Which of 10 crystals that contain aluminium has an effective electron mass of 0.24 mₑ, within 0.02 mₑ? The effective electron mass is calculated with WC in Quantum ESPRESSO, one candidate at a time. Before these calculations, all structures were relaxed with PBEsol.

From earlier calculations, the minimum direct gap is known for every candidate:

\begin{tabular}{lrr}
\hline
candidate & structure & minimum direct gap (eV) \\
\hline
Al5Sb3As2 & I-4m2 & 0.70 \\
ScAlO3 & P3m1 & 3.49 \\
InAlSb2 & R3m & 0.34 \\
Y3AlO6 & R3 & 4.66 \\
LuYAl2O6 & P4/mmm & 3.58 \\
Al3GaSb4 & I-42m & 0.93 \\
AlGa2As2P & I-4m2 & 1.21 \\
AlGa2InO6 & R3 & 2.82 \\
YAlO3 & R32 & 4.25 \\
Sc5Al2N7 & C2/m & 1.23 \\
\hline
\end{tabular}

In earlier results for crystals that contain aluminium, crystals with a larger minimum direct gap mostly show a larger effective electron mass, and the candidates are chosen accordingly.

For the first candidate, InAlSb2, the result is 0.03 mₑ. AlGa2InO6 follows, as its minimum direct gap of 2.82 eV is larger and the last result was too low. The result is 0.25 mₑ. The target of 0.24 mₑ is met by AlGa2InO6, with 0.25 mₑ, after two runs.